Which strain along [0001] under uniaxial stress gives Al2O3 (R-3c) the wanted volume per atom

I looked for the strain along [0001] under uniaxial stress that brings the volume per atom of Al2O3 (R-3c) to 8.909 Å³, within 0.010 Å³, using PET-OMat-S in UPET and trying one setting after another. Runs are possible only at 0, +1.5, +3 and +4.5 %, so that is the set of settings to choose from.

The first run, at +1.5 %, gave 8.835 Å³.
Since the value was too low and stretching a crystal usually gives it more volume, the sensible next step was +3 %. It gave 8.913 Å³.
Since this lies within the tolerance, the search was complete after two runs.
An interpolation between the runs puts exactly 8.909 Å³ at around +2.92 %.